Goal: a uniaxial stress of 5.845 GPa for TiNbN2 (P4/mmm), within 0.800 GPa, set by strain along [001] under uniaxial stress. All runs are PBE calculations in CP2K. Runs are possible only at -1.6, -0.8, +0.8 and +1.6 %.

The first run, at +1.6 %, gives 8.163 GPa.

More stretching needs more tensile stress. As the value is too high, +0.8 % is the next setting to try. It gives 4.203 GPa. Look at +0.8 % and +1.6 %. No other setting lies between them. The target of 5.845 GPa falls between their results. But both results miss the tolerance. So the search ends with +0.8 % as the closest, at 4.203 GPa. Drawing a straight line between the two results gives about +1.13 %.